## A prescribed mean nearest-neighbour distance for Si2GeC (Cm) and the strain along [100] under uniaxial stress required to reach it

Calculations with r2SCAN, performed with the unnamed code, are used to establish at which strain along [100] under uniaxial stress the mean nearest-neighbour distance of Si2GeC (Cm) comes to 2.0655 Å within 0.0006 Å. The settings open to calculation are restricted to 0, +1, +2 and +3 %.

The first run, at 0 %, gives 2.0577 Å.

The value obtained so far is too low. Since stretching a crystal usually moves its atoms apart, the next run is made at +1 %, which gives 2.0618 Å.

If the last two runs are joined by a straight line, the target is reached at about +1.9 %. The nearest setting that can be used is +2 %, where the value is 2.0657 Å.

This value lies within the tolerance of the target, so the search is concluded after three runs.